**Search among crystals that contain oxygen for a target band gap**

Search over 10 crystals that contain oxygen for a band gap of 6.521 eV, to within 0.200 eV. Calculations: optB88-vdW in CP2K, one crystal at a time. Structures were relaxed beforehand with LDA.

The mean atomic mass of each candidate is already known:

| candidate | mean atomic mass (u) |
|---|---|
| SbPO5 (C2/c) | 33 |
| NaTi2BiO6 (P4mm) | 42 |
| ZrTi2Pb3O9 (Pmm2) | 64 |
| SrNbO3 (P4/mbm) | 46 |
| Ba2IrO4 (I4/mmm) | 76 |
| K2Li8TaNbO10 (P1) | 26 |
| InGaZnO4 (R3m) | 45 |
| BaSrHfTiO6 (Pmm2) | 55 |
| MgSiO3 (R-3) | 20 |
| BaCaHfTiO6 (I-4) | 50 |

Guide for the search: among crystals that contain oxygen, the mean atomic mass and the band gap have mostly moved in opposite directions in earlier results, a higher mean atomic mass going with a smaller band gap.

The first crystal calculated is InGaZnO4, giving 1.359 eV. Result below target. Next candidate MgSiO3, whose mean atomic mass of 20 u is lower. It gives 6.528 eV. This crystal meets the target of 6.521 eV. Search ended after two runs.